A formation energy of -1.32 eV/atom, to within 0.02 eV/atom, is sought among 10 crystals with the cubic perovskite structure that contain bromine. One candidate at a time is calculated with r2SCAN in GPAW. Values of the volume per atom are available for all candidates from earlier calculations. They are set out in the following table.

| candidate | volume per atom (Å³) |
|---|---|
| CsHgBr3 | 35.4 |
| CsGeBr3 | 34.2 |
| CsSnBr3 | 39.8 |
| CsCaBr3 | 37.3 |
| CsCdBr3 | 34.0 |
| CsPbBr3 | 41.9 |
| KHgBr3 | 34.5 |
| RbHgBr3 | 34.8 |
| TlHgBr3 | 34.0 |
| KPbBr3 | 41.4 |

For crystals with the cubic perovskite structure that contain bromine, a lower formation energy has mostly been found together with a larger volume per atom in earlier results, and candidates are chosen on this basis.

Starting with TlHgBr3, the result is -0.78 eV/atom.

Too high a value calls for a larger volume per atom, and CsCaBr3, with 37.3 Å³, is calculated next, yielding -2.37 eV/atom.

By a straight line through the last two points, the target lies near a volume per atom of 35.1 Å³. CsHgBr3, with 35.4 Å³, comes closest and gives -1.31 eV/atom.

The search is ended here, since this crystal is the one sought. It was found after three runs.